This section follows a search for the pressure that gives Ba2SrTi3O9 (Cmmm) a mean nearest-neighbour distance of 2.149 Å, within 0.003 Å, the mean nearest-neighbour distance being calculated with PBE in VASP. It should be kept in mind that the available settings are restricted to 0, 4, 8, 12 and 16 GPa, and no calculation can be performed between or beyond them.

At 12 GPa, the starting point, the result is 2.111 Å. It is known that pressure usually brings the atoms closer together. With the current value too low, this fixes the side on which the search must continue, and the run with 4 GPa returned 2.140 Å. A straight line through the last two runs reaches the target at about 1.5 GPa. The nearest available setting is 0 GPa, which gives 2.156 Å. With 0 GPa and 4 GPa adjacent among the available settings and their results lying on opposite sides of 2.149 Å, no setting remains that could satisfy the tolerance. The nearest result, 2.156 Å, comes from 0 GPa. A linear estimate between the two suggests that the target would be met at about 1.8 GPa.